For Mg2Si (antifluorite), we want the share of Mg replaced by Cd at which its extinction coefficient at 193 nm equals 1.99 within 0.01. Runs with SCAN in VASP 6.6.1 settle this. The settings available for the runs were 0, 12.5, 62.5, 87.5 and 100 %, and no others.

The search begins at 62.5 %, with a result of 2.07. That is too high, and one run does not tell us which way to go, so a second run follows at 87.5 %. It gives 1.99. Since the result now agrees with the target within the tolerance, no further runs are needed.